Cr3GaB4 (Pmmm): setting the volume per atom by biaxial strain in the (001) plane

Our goal here: a volume per atom of 8.95 Å³ for Cr3GaB4 (Pmmm), within 0.02 Å³, by choosing the right biaxial strain in the (001) plane. All runs are done with revTPSS in VASP. Runs can only be done at the following settings: 0, +1.2, +2.4 and +3.6 %.

The first run, at 0 %, gives 8.55 Å³. It helps to remember that stretching a crystal usually gives it more volume. Our value is too low, so +2.4 % is the next setting on the right side, and it gives 8.82 Å³. The linear estimate from the last two runs is about +3.6 %. At +3.6 %, the nearest available setting, we get 8.96 Å³. The result lies within the tolerance, which completes the search.